### Reaching a chosen density in CoNiSi4 (R-3m) by adjusting strain along [0001] under uniaxial stress

Calculations with rev-vdW-DF2 in VASP 6.6.1 are used to determine the strain along [0001] under uniaxial stress at which the density of CoNiSi4 (R-3m) comes to 4.90 g/cm³, within a tolerance of 0.01 g/cm³. For this question we are restricted to runs at -1.5, 0, +1.5 and +3 %.

We begin at 0 %, where the calculation yields 4.93 g/cm³. The result up to this point is too high. It is known that stretching a crystal usually lowers its density, so the setting has to be shifted accordingly, and with +1.5 % the calculation gives 4.90 g/cm³. This lies within the tolerance of the target, so the search ends here.